Here 9 crystals of two elements are screened for a band gap of 3.6 eV, within 0.1 eV. The band gap of each candidate is computed separately with G0W0@r2SCAN in VASP 6.6.1. The crystal structures had been relaxed with rVV10 before these calculations.

The following table lists the mean atomic mass, which is known for every candidate.

| candidate | mean atomic mass (u) |
|---|---|
| CdS (P3_221) | 72 |
| Nb2O5 (C2/m) | 38 |
| Ta2O5 (C2/m) | 63 |
| PbS (rock salt) | 120 |
| HgS (P3_221) | 116 |
| V2O5 (P-1) | 26 |
| GeTe (R3m) | 100 |
| GeTe (rock salt) | 100 |
| ZnS (P6_222) | 49 |

Earlier results for crystals of two elements show that those with a higher mean atomic mass mostly have a smaller band gap. This guides the choice of candidates.

PbS is calculated first. The result is 1.1 eV.

Since the result is too low, Nb2O5 is chosen next for its lower mean atomic mass of 38 u. It yields 3.6 eV.

With this result, the target of 3.6 eV is met within the tolerance. The crystal sought has thus been found.